Which of 13 crystals that contain silver has a bulk modulus of 130.7 GPa, within 6.0 GPa? Candidates are run in turn with PET-OMat-S in UPET 0.3.1.

Earlier calculations give the following values of formation energy for the candidates.

<table>
<tr><th>candidate</th><th>formation energy (eV/atom)</th></tr>
<tr><td>AgRu3 (Cu3Au type)</td><td>0.6072</td></tr>
<tr><td>Fe3Ag (Cu3Au type)</td><td>0.3215</td></tr>
<tr><td>AlCoAgIr (F-43m)</td><td>-0.0032</td></tr>
<tr><td>CuAg4PdSn2 (Pm)</td><td>-0.0808</td></tr>
<tr><td>AlCo2Ag3 (P2/m)</td><td>0.1842</td></tr>
<tr><td>Ca3Ag3As2P (P-62c)</td><td>-0.7718</td></tr>
<tr><td>NiAg2Pd (Pmmm)</td><td>0.1221</td></tr>
<tr><td>Sc2Hf2CuAg3 (I4mm)</td><td>-0.1003</td></tr>
<tr><td>CuAgSb2 (P-3m1)</td><td>0.0564</td></tr>
<tr><td>NiCu2Ag (P4/mmm)</td><td>0.1267</td></tr>
<tr><td>Co3Ag (P-6m2)</td><td>0.2460</td></tr>
<tr><td>Co3Ag3Sn2 (Pmm2)</td><td>0.2306</td></tr>
<tr><td>AgMo7 (C2/m)</td><td>0.2454</td></tr>
</table>

Guiding rule, from earlier results for crystals that contain silver: the formation energy and the bulk modulus mostly rise together, so a higher formation energy points to a higher bulk modulus. First candidate: AlCo2Ag3. Calculated bulk modulus: 107.3 GPa. Since the result is below target, Fe3Ag is chosen for its higher formation energy of 0.3215 eV/atom. It gives 126.9 GPa. That matches the target of 130.7 GPa, so this crystal is the one sought. The search is complete after two runs.